The target was a formation energy of -0.67 eV/atom, within 0.09 eV/atom, among 11 crystals of three elements. Each candidate was calculated separately with PBEsol in VASP 6.6.1. Values of the volume per atom, taken from earlier calculations, were available for all candidates and are listed below.

<table>
<tr><th>candidate</th><th>volume per atom (Å³)</th></tr>
<tr><td>BaSr2Cl6 (P-6)</td><td>25.6</td></tr>
<tr><td>SrNi2Ge2 (I4/mmm)</td><td>17.3</td></tr>
<tr><td>Ge2SiN4 (Pm)</td><td>11.7</td></tr>
<tr><td>GaBiO3 (cubic perovskite)</td><td>11.4</td></tr>
<tr><td>TiWO4 (Pnc2)</td><td>10.7</td></tr>
<tr><td>Co3SnO4 (P3m1)</td><td>12.5</td></tr>
<tr><td>TiNbO4 (Pc)</td><td>9.8</td></tr>
<tr><td>Al6CoNi3 (P3m1)</td><td>13.4</td></tr>
<tr><td>NbAlO4 (P2_1)</td><td>9.8</td></tr>
<tr><td>Nb2SnO6 (P-3m1)</td><td>11.3</td></tr>
<tr><td>Ga3SbAs2 (I-4m2)</td><td>24.6</td></tr>
</table>

In earlier results for crystals of three elements, those with a larger volume per atom had mostly shown a higher formation energy. The candidates were selected on this basis. The search started with SrNi2Ge2, for which the result was -0.55 eV/atom. Since the value was above the target, the search moved to a smaller volume per atom with Al6CoNi3, at 13.4 Å³, which gave -0.59 eV/atom. This crystal was the one sought, and no further candidates were examined.